Calculations with MACE-MPA-0 in MACE serve to find the biaxial strain in the (10-10) plane at which the mean nearest-neighbour distance of Al2PN (P3m1) equals 2.0151 Å within 0.0010 Å. No settings other than -2.25, -1.5, -0.75 and 0 % were accessible to the calculations.

A first calculation at 0 % gives 2.0282 Å.

The value so far is too high. Since stretching a crystal usually moves its atoms apart, the next setting is −0.75 %, which gives 2.0213 Å.

By a linear estimate from the last two runs, the target lies at about −1.42 %. The nearest setting, −1.5 %, yields 2.0146 Å.

This is close enough to the target, and three runs suffice.